### Screening films with (001) faces that contain zinc for a specified work function

Among 9 films with (001) faces that contain zinc, one with a work function of 3.2 eV, within 0.1 eV, was to be found. Candidates were calculated one at a time with PBE in SIESTA 5.4.2.

The mean nearest-neighbour distance of each candidate is known from earlier calculations and is listed below.

```
candidate      crystal structure                    film  mean nearest-neighbour distance (Å)
Zn3AlPt2(001)                  –  7 Å, Al at the surface                                 2.52
Zn3CdPt2(001)                  –  7 Å, Cd at the surface                                 2.56
MgZn(001)                   C2/m                  13.8 Å                                 2.76
Zn2Au3(001)                    –  7 Å, Zn at the surface                                 2.69
MgZnAlCu(001)                  –  7 Å, Zn at the surface                                 2.53
ZnPt(001)                      –  7 Å, Pt at the surface                                 2.57
MgZn2O3(001)                Immm                   4.5 Å                                 2.11
Zn3HgPt2(001)                  –  7 Å, Hg at the surface                                 2.58
Mg2Zn(001)                  C2/c                  12.5 Å                                 2.92
```

Earlier results for films with (001) faces that contain zinc show that those with a larger mean nearest-neighbour distance mostly have a smaller work function, and this was used to guide the choice of candidates.

For MgZn2O3(001), the first candidate, the work function came out as 5.2 eV.

To bring the result down, MgZn(001) was taken next, as its mean nearest-neighbour distance of 2.76 Å is larger. It gave 3.1 eV.

The target of 3.2 eV is met within the tolerance, so this crystal is the one that was sought.